The aim is to find the biaxial strain in its plane at which BiSbTe2Se (single layer) has an ionisation energy of 4.39 eV, within 0.01 eV. Each run is a WC calculation in PySCF 2.15.1. Before these calculations, all structures were relaxed with PBE. The available settings are -1, 0, +1 and +2 %, and runs at any other setting are not possible.

The first run, at 0 %, gives 4.45 eV. Since one run cannot show the direction, and the value is above the target, the next run is at -1 %. It yields 4.39 eV. This matches the target within tolerance. Two runs in total.